Among 17 crystals of three elements, the aim is to find one whose transverse speed of sound equals 2.34 km/s to within 0.10 km/s. Candidates are calculated one after another with PET-OMat-S in UPET 0.3.1.

For all candidates, the mean atomic mass is already available, as listed below.

| candidate | structure | mean atomic mass (u) |
|---|---|---|
| CoNiPt2 | I-4m2 | 126.95 |
| GeSn3O8 | P-4m2 | 46.40 |
| Hg5Se3S2 | I-4m2 | 130.40 |
| Ti3PtSi4 | Pm | 56.38 |
| Ni2RuSi6 | I4/mmm | 43.00 |
| YMnC | P4/nmm | 51.95 |
| AlNi2Ge | Heusler | 54.25 |
| HfCrN2 | P-6 | 64.62 |
| SrCaO2 | P4/mmm | 39.92 |
| Cd2HgS3 | P3m1 | 86.93 |
| CoAuSn2 | P3m1 | 123.33 |
| Zn3Al5Au4 | P-42m | 93.24 |
| TaSi7C8 | P3m1 | 29.60 |
| Nb5VN6 | P-6m2 | 49.96 |
| HfTa2C3 | Immm | 96.07 |
| HfNbGe2 | R-3m | 104.16 |
| Ta8Ni3Pt | I4/m | 151.56 |

Among crystals of three elements, a higher mean atomic mass mostly goes with a smaller value of transverse speed of sound, according to earlier results. The search makes use of this.

First, Ni2RuSi6 is calculated, giving a transverse speed of sound of 2.65 km/s. The result lies above the target. The search therefore moves to AlNi2Ge, whose mean atomic mass is higher at 54.25 u, and obtains 2.30 km/s. This is the crystal that was looked for, and the search ends.